At which pressure does the shear modulus of HfN (rock salt) come to 163.28 GPa, within 0.90 GPa? Calculations with PET-OMAD-S in UPET 0.3.1 give the answer. Results can be looked up for the settings 0, 3, 6 and 12 GPa, but not for any intermediate setting.

A first calculation at 0 GPa yields 159.58 GPa.

The first run was made at an extreme setting, and the result was below the target. Only one side of the range is left to try. With 6 GPa the value is 162.96 GPa.

This meets the target within the tolerance. In total the search took two runs.